Calculations with MACE-MPA-0, run in MACE 0.3.16, can tell us at which strain along [0001] under uniaxial stress the volume per atom of Ti3V2Ge3 (P6_3/mcm) comes to 15.056 Å³, within a tolerance of 0.020 Å³. Only the following settings can be computed: -1.6, -0.8, 0, +0.8 and +1.6 %.

The search opens at 0 %, with a result of 15.190 Å³. It is known that stretching a crystal usually gives it more volume. Because the result obtained so far is too high, the next run uses −1.6 %, and it yields 15.021 Å³. One of the runs at −1.6 % and 0 % is above the target and the other below it. A run at −0.8 %, in between, gives 15.104 Å³. The target of 15.056 Å³ falls in the gap between two neighbouring settings, −1.6 % and −0.8 %. Both results stay outside the tolerance, so no setting qualifies. The best available is −1.6 %, giving 15.021 Å³, while a straight-line estimate between the two points to about −1.26 %.